The task is to find the biaxial strain in the (001) plane that brings the maximum zone-centre phonon frequency without LO shift of NaMgF3 (Pnma) to 479.40 cm⁻¹, within 0.80 cm⁻¹, with PBEsol calculations in the unnamed plane-wave code. No settings other than 0, +0.75, +1.5 and +2.25 % were accessible to the calculations.

The first run, at 0 %, gives 484.99 cm⁻¹. The first run, at the extreme end of the available settings, gives a value above the target, so only the settings on one side remain. The next is +1.5 %, which gives 473.81 cm⁻¹. A linear estimate from the last two runs puts the target near +0.75 %. The closest setting available is +0.75 %, which gives 479.21 cm⁻¹. The search thus ends after three runs, the target of 479.40 cm⁻¹ being met within the tolerance.